This memo describes a search for the biaxial strain in the (0001) plane at which AlN (wurtzite) has a volume per atom of 10.89 Å³, with a tolerance of 0.03 Å³. The calculations use PET-OMAD-S in UPET 0.3.1. Calculations are available only at the following settings: 0, +1.5, +3 and +4.5 %.

The search begins at +1.5 %, which gives 10.68 Å³. With the result too low, the next setting is chosen on the side indicated by physics: stretching a crystal usually gives it more volume. The run at +4.5 % returns 11.05 Å³. Using a linear estimate from the last two runs, the target lies at about +3.2 %. The nearest available setting, +3 %, gives 10.88 Å³. This satisfies the tolerance, and the search is concluded.